The aim was to find the biaxial strain in the (10-10) plane for which ScGaInN3 (P3m1) has a band gap of 1.579 eV, to a tolerance of 0.004 eV. Calculations were carried out with WC in FLEUR MaX-R8.1. Prior to these calculations, all structures were relaxed with PBEsol. Runs are available at -2.4, -1.6, -0.8 and 0 % and at no other settings.

The first calculation, at 0 %, gave 1.549 eV. The result at the limiting setting was too low, which left a single direction open for the search. The value obtained with -0.8 % was 1.577 eV. With this value inside the tolerance, the search was concluded.